Locating the pressure at which Sr4ZrTi3O12 (Pmmm) attains a required minimum direct gap

The aim here is to find the pressure for which Sr4ZrTi3O12 (Pmmm) has a minimum direct gap of 3.667 eV, to within 0.004 eV. Calculations were carried out with VASP at the HSE06 level. The crystal structures had previously been relaxed with PBEsol. Runs are available at 0, 2, 4 and 6 GPa and at no other settings.

At 0 GPa, the calculated value is 3.636 eV. An undershoot at the very first run, which used the outermost setting, leaves a single direction open. Moving one step in that direction, to 4 GPa, gives 3.695 eV.

From the last two runs, a linear estimate puts the target at approximately 2.1 GPa. At 2 GPa, the closest available setting, the value is 3.666 eV. As this falls within the tolerance, the search stops, having taken three runs in total.

All runs described above are summarised below, in the order in which they were performed.

```
pressure (GPa)  minimum direct gap (eV)
0                                 3.636
4                                 3.695
2                                 3.666
```